In this exercise, the biaxial strain in the (110) plane is varied until the density of AlGaCdS4 (I-4) lies within 0.01 g/cm³ of 3.67 g/cm³. The density is calculated with PBEsol in VASP. For this exercise, the available settings are limited to -3, -2, -1 and 0 %.

Starting at 0 %, the result is 3.62 g/cm³. So far the result is too low, and it is known that stretching a crystal usually lowers its density. The search therefore continues with −2 % and obtains 3.72 g/cm³. The last two runs, joined by a straight line, point to about −1.0 %. At −1 %, the nearest setting available, the result is 3.67 g/cm³. The target of 3.67 g/cm³ is now met within the tolerance, and the search is complete.